At which pressure does the lattice parameter b of In2Ag2Au (Aea2) reach 5.7808 Å, within 0.0080 Å? Calculations with PBEsol in VASP answer this. Runs could be performed at 0, 2, 4 and 8 GPa and at no other settings.

At 2 GPa, the first run yields 5.7283 Å.

Here the value was too low, and pressure usually shortens the lattice parameters. The next setting chosen on that basis was 0 GPa, giving 5.7754 Å.

Since this is within the tolerance of the target value, the search was complete after two runs.